Screening crystals that contain indium for a target formation energy

To find a crystal among 10 crystals that contain indium with a formation energy of −1.2729 eV/atom (within 0.0700 eV/atom), candidates were calculated one after another at the r2SCAN level using the unnamed plane-wave code.

From earlier calculations, the mean nearest-neighbour distance is available for all candidates. These values are listed below.

```
candidate      structure  mean nearest-neighbour distance (Å)
MgGaInSe4            R3m                                2.524
In4Cu7Au            P2/m                                2.643
InNiCuAg          P4/mmm                                2.681
AlGaIn2Se3S3          P1                                2.460
AlGa2In3Sb6           Cm                                2.706
Sc3InO             Pm-3m                                2.401
Al3InO6              R-3                                1.888
Li2AlInSeS3           P1                                2.349
Ga6In6Sb9As2P         P1                                2.590
In3Te2S           I4/mmm                                2.866
```

Earlier results for crystals that contain indium show that those with a larger mean nearest-neighbour distance mostly have a higher formation energy. This guides the choice among the candidates. For the first candidate, InNiCuAg, the calculation gives 0.0454 eV/atom. The value lies above the target, and the next candidate, Li2AlInSeS3, has a smaller mean nearest-neighbour distance of 2.349 Å. It yields −1.2800 eV/atom. The search therefore ends with this crystal, which is the one that was sought.